# Finding the biaxial strain in the (0001) plane that gives Ga6PN5 (P31m) a desired band gap

Suppose we need the band gap of Ga6PN5 (P31m) to be 1.77 eV, within 0.01 eV. Calculations with r2SCAN in the unnamed code tell us which biaxial strain in the (0001) plane achieves this. These calculations start from structures previously relaxed with PBEsol. Calculations are available only at the following settings: 0, +0.5, +1 and +1.5 %.

Starting at +1 %, the result is 1.72 eV. The value is too low, and the direction to move is not yet known, so a second run follows at 0 %. It yields 1.77 eV. The result lies within the tolerance of the target value, so no further runs are needed.